**Choosing from crystals of three elements on the basis of formation energy**

Among 10 crystals of three elements, one is sought whose formation energy lies within 0.100 eV/atom of -1.103 eV/atom. The formation energy is obtained candidate by candidate from PBE calculations in Quantum ESPRESSO. Earlier calculations give the mean nearest-neighbour distance of every candidate, as set out in the following table.

```
candidate,mean nearest-neighbour distance (Å)
ReTeS (F-43m),2.506
Cd3SiO (Pm-3m),2.495
Y2InN3 (P-3m1),2.415
Y3GaN4 (P-43m),2.140
KNbO3 (P4mm),2.099
GaIn2As3 (Cc),2.557
Fe2CoNi (P4/mmm),2.465
MgSiO3 (R3c),1.820
In2PCl (R-3m),2.867
PdIrRe6 (P-6m2),2.698
```

For crystals of three elements, earlier calculations indicate that the formation energy is mostly higher where the mean nearest-neighbour distance is larger. The selection of candidates follows this trend.

The search begins with GaIn2As3, which gives -0.267 eV/atom.

The result exceeds the target. The next candidate is therefore Y2InN3, whose mean nearest-neighbour distance is smaller at 2.415 Å, and it yields -1.056 eV/atom.

This crystal meets the target within the tolerance and is the one sought, found after two runs.